**The biaxial strain in the (0001) plane at which AlGaInN3 (P3m1) reaches a target mean nearest-neighbour distance**

We search for the biaxial strain in the (0001) plane that sets the mean nearest-neighbour distance of AlGaInN3 (P3m1) to 1.9303 Å within 0.0006 Å. Each run uses PBEsol in ABINIT. Calculations are available only at -2.4, -1.6, -0.8 and 0 %.

The first run, at 0 %, gives 1.9429 Å.

The result to date is too high. The next step follows from the fact that stretching a crystal usually moves its atoms apart. Setting −1.6 % gives 1.9344 Å.

We draw a straight line through the last two results. It reaches the target at about −2.37 %. At −2.4 %, the nearest option, we obtain 1.9300 Å.

The target is met at −2.4 %, with 1.9300 Å. The search used three runs in total.